Adjusting biaxial strain in the (001) plane to reach a set band gap for Cu2GeS3 (Cc)

This report covers a search for the biaxial strain in the (001) plane that gives Cu2GeS3 (Cc) a band gap of 0.36 eV within 0.01 eV, based on AM05 calculations in SIESTA 5.4.2. The crystal structures were relaxed with PBEsol beforehand. Calculations are restricted to the settings -1, 0, +1 and +2 %.

Run 1 at 0 %: 0.31 eV.

The value falls short of the target. To establish which way to go, a run at +2 % follows. It gives 0.16 eV.

A straight line through the last two runs reaches the target at about -0.7 %. The nearest available setting, -1 %, gives 0.36 eV.

That meets the target of 0.36 eV within the set tolerance, so no further runs are needed.